Finding the biaxial strain in the (0001) plane that gives SnSeS (P6_3mc) a chosen mean nearest-neighbour distance

The question is at which biaxial strain in the (0001) plane the mean nearest-neighbour distance of SnSeS (P6_3mc) reaches 2.6773 Å, within 0.0020 Å. Calculations with PET-OMat-S+D3(BJ) in UPET 0.3.1 answer it. The available runs are limited to 0, +1, +2 and +3 %.

The first setting is +2 %. It gives 2.6672 Å.
So far the value is too low. It is known that stretching a crystal usually moves its atoms apart. The search therefore moves to +3 %, which gives 2.6763 Å.
This lies close enough to the target of 2.6773 Å. The search stops after two runs.